**Which strain along [100] under uniaxial stress brings CdHgS2 (Cm) to the wanted uniaxial stress**

You wanted to know at which strain along [100] under uniaxial stress CdHgS2 (Cm) has a uniaxial stress of -0.5 GPa, to within 0.1 GPa. I ran r2SCAN in VASP 6.6.1 at several settings to find out. The setup allows runs at -1, -0.5, +0.5 and +1 %, but not at any other setting.

First I tried +0.5 % and got 0.2 GPa. With the current value too high, and given that more stretching needs more tensile stress, the sensible next step was -1 %. It produced -0.5 GPa. The target is met at -1 %, with -0.5 GPa, and the search took two runs.